**Looking for the biaxial strain in the (010) plane that gives Ag5PS4Cl2 (Amm2) the wanted in-plane stress**

Goal for Ag5PS4Cl2 (Amm2): find the biaxial strain in the (010) plane at which its in-plane stress reaches 0.4 GPa, within 0.1 GPa. We calculate this with PET-OMat-S in UPET. The available settings are limited to -1.6, -0.8, +0.8 and +1.6 %, and the answer must be sought among these.

First run at -1.6 %: -0.9 GPa. With the value too low and knowing that more stretching needs more tensile stress, we step over to -0.8 %. That run gives -0.4 GPa.

Going by a linear estimate, about +0.48 %. The nearest setting is +0.8 %, giving 0.4 GPa. That matches 0.4 GPa within the tolerance. Search finished.